At what strain along [010] under uniaxial stress does the volume per atom of MgZnO2 (Cm) reach 12.40 Å³, to within 0.01 Å³? We answer this with calculations using SevenNet-0 in SevenNet. Calculations can only be run at the following settings: -2.4, -1.2, 0, +1.2 and +2.4 %.

Starting at 0 %, we obtain 12.36 Å³.

At this stage the value is too low. We know that stretching a crystal usually gives it more volume, so we move to +2.4 % and obtain 12.44 Å³.

From a straight line through the two most recent points, the target lies near +1.2 %. At +1.2 %, the nearest available setting, the result is 12.40 Å³.

The run at +1.2 % gives 12.40 Å³, close enough to 12.40 Å³. The search is complete after three runs.